Which of these 12 phosphorus-doped crystals reaches a maximum gap near the Fermi level of 2.42 eV, to within 0.10 eV? Candidates were calculated one by one, r2SCAN+rVV10 in the unnamed plane-wave code.

Each candidate already has a calculated change in volume per atom from earlier work. These are the values:

```
candidate  crystal structure                     defect  change in volume (%)
Hf2PtS6                P-3m1  P-doped, cell of 36 atoms                  -1.6
Al6Ge5                  R-3c  P-doped, cell of 66 atoms                  -0.4
ZnHgS2                  P3m1  P-doped, cell of 36 atoms                  -0.1
BaAl2O4               P6_322  P-doped, cell of 42 atoms                   5.4
PbSbS2Br                C2/m  P-doped, cell of 30 atoms                  -0.5
Si2Ge3Sn                  Cm  P-doped, cell of 36 atoms                  -0.8
ZnO                 wurtzite  P-doped, cell of 48 atoms                   0.9
KCSN                    Pbcm  P-doped, cell of 32 atoms                   4.2
Sc2O3                   C2/m  P-doped, cell of 45 atoms                   2.9
Y2O3                   P-3m1  P-doped, cell of 45 atoms                   3.1
TiO2                I4_1/amd  P-doped, cell of 30 atoms                  -3.1
GeNi2O4               spinel  P-doped, cell of 56 atoms                   2.2
```

Among phosphorus-doped crystals, a larger change in volume per atom has mostly gone with a larger maximum gap near the Fermi level in earlier results, so the search uses that.

The calculated maximum gap near the Fermi level of P-doped BaAl2O4, the first candidate, is 2.96 eV. That is above target. Next is P-doped KCSN, with a smaller change in volume per atom of 4.2 %. Result: 3.03 eV. The rule of thumb fails for P-doped KCSN: its result is further from the target, so change in volume per atom is not all that counts. Since the value is too high, a smaller change in volume per atom is needed. P-doped Sc2O3, with 2.9 %, gives 1.26 eV. From a straight-line estimate the target should lie at a change in volume per atom of about 3.8 %. Next is P-doped Y2O3 (3.1 %), giving 2.49 eV. This crystal meets the target within the tolerance. Total: four runs.